You wanted to know what shear strain between [001] and [110] brings the band gap of SnS2 (Fd-3m) to 2.043 eV, give or take 0.006 eV. I ran HSE06 calculations in VASP to find out. I should mention that I'm limited to 0, +1.2, +2.4 and +3.6 %, and runs at any other setting aren't possible.

Starting at 0 %, I obtained 2.170 eV. The first run used a setting at one end of the range, and its result was too high. That leaves only the settings on one side, so I tried +2.4 % next, which gave 2.094 eV.

Fitting a straight line to the last two runs points to about +4.0 %. The run at +3.6 %, as close to that as the settings allow, gave 2.040 eV. That falls within the tolerance, so no further runs were needed.